**WMo6 (Fmmm): biaxial strain in the (001) plane required for a given density**

The question was at which biaxial strain in the (001) plane the density of WMo6 (Fmmm) would be 11.294 g/cm³, with a tolerance of 0.010 g/cm³. It was answered by runs with EAM in LAMMPS 22 Jul 2025. The available settings were limited to 0, +0.75, +1.5 and +2.25 %, and no runs were made at other values.

The search began at 0 %, where the calculation gave 11.486 g/cm³. The value so far was too high. Since stretching a crystal usually lowers its density, the next run used +1.5 %, which gave 11.293 g/cm³. This lay within the tolerance, and no further settings were tried. An interpolation between the runs gave about +1.492 % as the setting for exactly 11.294 g/cm³.